Which biaxial strain in the (0001) plane gives K4HgP2 (R-3m) a density of 2.71 g/cm³, within 0.01 g/cm³? Runs with AM05 in SIESTA settle it. Calculations are limited to the settings 0, +0.8, +1.6 and +2.4 %.

Starting point: 0 %, giving 2.83 g/cm³. The value so far is too high. Since stretching a crystal usually lowers its density, the next setting is +0.8 %, which gives 2.79 g/cm³. The linear estimate from the last two runs is about +2.40 %, so the next run is at +2.4 %, the closest available setting: 2.72 g/cm³. The result is close enough to 2.71 g/cm³, and the search ends here.

All runs described above appear below in the order in which they were carried out.

```
strain (%),density (g/cm³)
0,2.83
0.8,2.79
2.4,2.72
```